Selecting from crystals that contain phosphorus by band gap

Among 13 crystals that contain phosphorus, one with a band gap of 0.586 eV, within 0.070 eV, is sought. The band gap is obtained with LDA in Elk, one candidate per run. Before the present calculations, each structure was relaxed with PBE.

Known values of mean atomic mass for all candidates are listed here.

| candidate | structure | mean atomic mass (u) |
|---|---|---|
| AlGaAsP | R3m | 50.7 |
| B4PN3 | P-43m | 14.5 |
| Ca3Hg3As2P | P-6 | 100.3 |
| K2LiP | Cmcm | 29.0 |
| In2PN | P-4m2 | 68.7 |
| SrCd2P2 | P-3m1 | 74.9 |
| In3SbAsP | Cm | 95.4 |
| AlGa2SbP2 | P3m1 | 58.4 |
| YPbPTe | P4/mmm | 113.7 |
| GaP | zinc blende | 50.3 |
| AlP | wurtzite | 29.0 |
| Ca3PCl3 | Pm-3m | 36.8 |
| Al4Sb2AsP | P-42m | 57.2 |

The candidates are crystals that contain phosphorus. For such crystals that contain phosphorus, earlier results link a higher mean atomic mass with a smaller band gap in most cases. The choice relies on this link.

Starting with YPbPTe, the result is 0.000 eV. To bring the value up, In3SbAsP is calculated next, with a lower mean atomic mass of 95.4 u. It yields 0.000 eV. Below target. Next is In2PN, chosen for its lower mean atomic mass (68.7 u), with the result 0.000 eV. The result is too low, so the next candidate has a lower mean atomic mass: GaP, at 50.3 u. It gives 1.367 eV. Fitting a straight line to the last two points gives a target mean atomic mass near 60.8 u. AlGa2SbP2, with 58.4 u, is the nearest candidate left and gives 0.000 eV. Joining the two most recent results by a straight line indicates a mean atomic mass of about 54.9 u. Among those left, Al4Sb2AsP (57.2 u) lies nearest and gives 0.550 eV. This crystal meets the target, which ends the search.